### Locating the pressure at which LaSc2BiO6 (P3m1) attains a required minimum direct gap

This section describes a search for the pressure at which the calculated minimum direct gap of LaSc2BiO6 (P3m1) equals 2.02 eV within 0.01 eV. All runs used LDA as implemented in GPAW. The structures employed here were taken from earlier relaxations performed with PBE. Runs are available at 0, 2.5, 5 and 7.5 GPa and at no other settings.

We began at 7.5 GPa, which yields 2.07 eV. Since the first run was made at an extreme setting and the value obtained was too high, the remaining settings all lie on one side. Of these, 5 GPa is the next, and it gives 2.02 eV. This meets the target within the tolerance, and the search is therefore complete.